Objective: identify which of 8 crystals of space group R-3m has a band gap of 0.412 eV, within 0.100 eV. The band gap is calculated for one candidate at a time with LDA in ABINIT 10.8.3. Structural relaxation was performed separately, with PBE+D3(BJ).

Known values of mean atomic mass for all candidates:

```
candidate  mean atomic mass (u)
MgCl2                      31.7
As2S3                      49.2
Bi2S3                     102.8
Sb2Te3                    125.3
GaS                        50.9
MgI2                       92.7
MgBr2                      61.4
In2S3                      65.2
```

The choice is guided by earlier results for crystals of space group R-3m: in these, the band gap is mostly smaller where the mean atomic mass is higher. The search begins with Sb2Te3, which gives 0.000 eV. The value is too low. Bi2S3, with its lower mean atomic mass of 102.8 u, is calculated next and yields 0.418 eV. This crystal meets the criterion, which concludes the search.